**Finding the biaxial strain in the (001) plane that gives CsF (rock salt) the wanted density**

At which biaxial strain in the (001) plane does the density of CsF (rock salt) reach 4.870 g/cm³, within 0.010 g/cm³? We answer this with PET-OMAD-S calculations in UPET 0.3.1. Only -3, -2, -1 and 0 % are available as settings for the runs.

We begin with -3 %, which gives 5.003 g/cm³. So far the result is too high. We know that stretching a crystal usually lowers its density, so the next run uses -2 % and gives 4.934 g/cm³. From the last two runs, a linear estimate gives about -1.1 %. The nearest setting we can use is -1 %, and it gives 4.866 g/cm³. This lies within the tolerance, so the search stops here after three runs.